The aim is to find the biaxial strain in the (0001) plane at which the minimum direct gap of Si3N4 (P6_3/m) comes to 5.84 eV, within 0.02 eV. Calculations with HSE06@PBE in GPAW are used for this. The crystal structures had been relaxed beforehand with a different method, PBEsol. Runs can be carried out at the following settings only: -2.4, -1.6, -0.8 and 0 %.

A first run is made at 0 %. It gives 6.04 eV. Since the first run was made at an extreme setting and returned a value that was too high, the search can continue in one direction only. The next run used −1.6 % and gave 5.84 eV. This agrees with the target of 5.84 eV within the tolerance. The search stops.